The question here is which of 14 crystals of three elements has a transverse speed of sound of 6.89 km/s, within 0.10 km/s. We calculate the transverse speed of sound for one candidate at a time with PET-OMAD-S+D3(BJ) in UPET. From previous calculations, we already know the volume per atom of every candidate. They are listed below.

```
candidate  structure  volume per atom (Å³)
Mg2SiSe4      spinel                21.194
NaLi2As      Heusler                14.957
Ga5In3N8        P3m1                12.663
Si7PbC8           Pm                10.982
BaAg2S2        P-3m1                21.922
Ga6As5P         P3m1                21.548
HfSiC2        P6_3mc                12.803
GeSnO4          Cmmm                10.634
Ga6InN7          R3m                11.733
ScAl3N4        Pm-3m                 8.977
NaLiCl2       P4/mmm                18.443
Mg5TeSe4        I4/m                20.440
Ga2AsP          P3m1                20.728
Ga2SbAs        P-4m2                24.658
```

Earlier results for crystals of three elements show that those with a larger volume per atom mostly have a lower transverse speed of sound. We use that to pick the next candidate. First up is Mg5TeSe4, with a transverse speed of sound of 3.08 km/s. Too low, so the next candidate should have a smaller volume per atom. We take ScAl3N4 (8.977 Å³) and get 6.93 km/s. The result falls inside the tolerance, so this crystal is the one we were after.